**Searching crystals that contain cadmium for a given effective hole mass**

Among 12 crystals that contain cadmium, one is wanted with an effective hole mass of 0.28 mₑ, give or take 0.03 mₑ. The effective hole mass comes from GLLB-SC calculations in GPAW, run for one candidate at a time. Each crystal structure had first been relaxed with PBEsol, and these calculations build on that.

From earlier calculations, the candidates have the following values of band gap.

```
candidate          band gap (eV)
Zn2Cd2Se3S (Fmm2)          1.906
CdGePbS4 (I-4)             3.390
Mg4ZnCdAs4 (Pm)            1.208
ZnCdSiTe4 (Ama2)           2.322
Zn3CdSeS3 (Pm)             2.891
ZnCd6S7 (Cm)               2.454
Mg3CdH5F3 (Amm2)           5.218
Be5CdSe6 (P3m1)            2.612
ZnCdSeS (R3m)              2.272
Zn3CdO4 (P-43m)            1.667
MgCdTe2 (P3m1)             2.409
Cd4TeSeS2 (I-42m)          1.599
```

The choice here is guided by earlier results for crystals that contain cadmium, where a larger band gap has mostly come with a larger effective hole mass.

Starting with ZnCdSeS, the calculation gives 0.32 mₑ.

Too high. Moving to a smaller band gap, the next choice is Zn2Cd2Se3S (1.906 eV), which yields 0.29 mₑ.

This crystal is within the tolerance, and the search is complete.